# Tuning the strain normal to the plane of NaLaTi2O6 (Amm2) by biaxial strain in the (010) plane

The biaxial strain in the (010) plane is sought at which the strain normal to the plane of NaLaTi2O6 (Amm2) comes to -1.469 %, to within 0.200 %. Runs use PBEsol with VASP. The answer is limited to the computed settings, which are -2.4, -1.2, +1.2 and +2.4 %.

The search begins at -1.2 % with a result of 0.925 %. So far the value is too high. It is known that a crystal that is stretched in a plane usually gets thinner across it. Accordingly +2.4 % is tried next and yields -1.569 %. This is within the tolerance of the target, and the search ends after two runs.